For W3MoO12 (I4mm), the strain along [100] under uniaxial stress is to be found at which the onset of strong absorption equals 2.54 eV within 0.01 eV. To this end, a series of calculations is performed in VASP 6.6.1 with r2SCAN (shifted to the evGW0@r2SCAN gap). Runs were possible at -2.4, -1.2, 0, +1.2 and +2.4 % only, and the discussion below is confined to these settings.

The first calculation, at 0 %, gives 2.40 eV.
The value lies below the target. To establish the direction of the dependence, the calculation is repeated at -1.2 %, where the result is 2.47 eV.
Linear estimation from the two latest runs suggests a setting of about -2.4 %. The nearest available choice, -2.4 %, is calculated next and yields 2.55 eV.
This is sufficiently close to the target value of 2.54 eV, and the search ends here.

The entries below correspond to the runs just described and are given in the order of execution.

```
strain (%)  onset of absorption above 10 per μm (eV)
0                                               2.40
-1.2                                            2.47
-2.4                                            2.55
```